The question is which of 11 crystals that contain magnesium has a band gap of 1.3 eV, to within 0.1 eV. The band gap is calculated for one candidate at a time with PBE+rVV10L in VASP 6.6.1. The crystal structures had been relaxed beforehand with PBEsol.

Each candidate's mean atomic mass is already on hand and is given in the table below.

| candidate | structure | mean atomic mass (u) |
|---|---|---|
| MgCdTe2 | P-4m2 | 98.0 |
| MgInS2I | P2/m | 66.0 |
| MgGeO3 | R-3 | 29.0 |
| Mg3ZnCd4Te8 | I-4m2 | 100.5 |
| MgZn3Cd4Te8 | I-4m2 | 105.7 |
| MgInTe2I | P2/m | 104.2 |
| Mg2As2O7 | C2/m | 28.2 |
| MgInSe2I | P2/m | 84.8 |
| Mg2TeS | P3m1 | 52.1 |
| MgTiO3 | R-3 | 24.0 |
| MgSnN2 | R3m | 42.8 |

Previous results suggest that, for crystals that contain magnesium, the band gap is mostly smaller where the mean atomic mass is higher. Candidates are picked with this in mind.

We begin with MgCdTe2. Its band gap is calculated as 1.5 eV.

Too high. Moving to a higher mean atomic mass, we try MgInTe2I (104.2 u), which gives 0.0 eV.

On a straight line through the last two results, the target would lie at a mean atomic mass of roughly 98.8 u. Among the remaining candidates Mg3ZnCd4Te8 comes closest, with 100.5 u. It gives 1.3 eV.

That is the one. Three runs in all.